### Finding the biaxial strain in the (001) plane that gives HfNiSn (half-Heusler) the isotopically pure lattice thermal conductivity at 300 K we want

We run UPET with PET-OMAD-S on HfNiSn (half-Heusler) and change the biaxial strain in the (001) plane until the isotopically pure lattice thermal conductivity at 300 K lands on 12.50 W/(m K), within 0.20 W/(m K). The settings we can actually compute are 0, +1.2, +2.4 and +3.6 %, and that is the full list.

We begin with 0 %, which gives 14.94 W/(m K). Starting at an end of the range, we get a value that is too high. That leaves one direction to search in. +1.2 % comes next and gives 13.96 W/(m K).

That step goes the right way but not far enough, so we push on to +3.6 %, which gives 10.83 W/(m K). A straight line through the last two runs hits the target at about +2.3 %. The nearest setting we can use is +2.4 %, and it gives 12.61 W/(m K). That is within the tolerance, so we stop here after four runs.

The table below lists every run from above, in the order we ran them.

<table>
<tr><th>strain (%)</th><th>lattice thermal conductivity at 300 K, single isotopes (W/(m K))</th></tr>
<tr><td>0</td><td>14.94</td></tr>
<tr><td>1.2</td><td>13.96</td></tr>
<tr><td>3.6</td><td>10.83</td></tr>
<tr><td>2.4</td><td>12.61</td></tr>
</table>